The question is which biaxial strain in the (001) plane brings the birefringence of MgO (rock salt) to -0.0003, within 0.0010. It is answered with PBEsol in VASP. The data set covers 0, +0.8, +1.6 and +2.4 % and no other settings.

At +2.4 %, the first run gives -0.0252. At the end setting of the first run, the value was too low. So the search can only move one way. +1.6 % comes next, with a result of -0.0168. A linear estimate places the target at about +0.03 %. So the next run is at 0 %, which gives 0.0000. The result is within the tolerance, so no further run is needed.